The task: find the biaxial strain in the (0001) plane at which CuScO2 (P6_3/mmc) has a minimum direct gap of 2.38 eV, to within 0.01 eV. Each run is a PBE calculation in VASP. The choice is limited to -3, -2, -1 and 0 %, the only settings at which runs can be made.

Start with -2 %: the result is 2.32 eV. The value is too low. With only one run we cannot yet tell which direction raises it, so a second run follows at 0 %: 2.38 eV. That is close enough to 2.38 eV, so we stop.